Tuning the Fermi velocity of CoTe (NiAs type) by biaxial strain in the (0001) plane

This section finds, by PBE calculations in the unnamed code, the biaxial strain in the (0001) plane at which the Fermi velocity of CoTe (NiAs type) comes within 0.02 ×10⁵ m/s of 3.57 ×10⁵ m/s. Calculations are available only at -1.5, -0.75, 0, +0.75 and +1.5 %.

At -0.75 %, the calculation yields 3.62 ×10⁵ m/s. Too high, and with a single point the direction is undetermined. A second run at 0 % yields 3.68 ×10⁵ m/s. The straight line through the previous two results meets the target at roughly -1.38 %, so the next run is at -1.5 %, the closest setting available. It gives 3.54 ×10⁵ m/s. No available setting reaches 3.57 ×10⁵ m/s within the tolerance. The two results that enclose it come from the neighbouring settings -1.5 % and -0.75 %. -1.5 % is the closer one, with 3.54 ×10⁵ m/s. Linear interpolation places the target at about -1.22 %.